On the strain along [100] under uniaxial stress required for a given transverse strain in Sc2AlInN4 (Cmmm)

This page records a search for the strain along [100] under uniaxial stress that brings the transverse strain of Sc2AlInN4 (Cmmm) to 0.421 % (tolerance 0.040 %), using LAK as implemented in VASP 6.6.1. The available settings are limited to -2, -1, +1 and +2 %.

A first calculation at +1 % gives a value of -0.206 %.

The result up to this point is too low. Given that a crystal that is stretched in one direction usually shrinks across it, the setting -2 % is taken next, and it gives 0.441 %.

This value meets the target within the tolerance, and the search is therefore complete.

An interpolation between the runs places the exact target of 0.421 % near -1.91 %.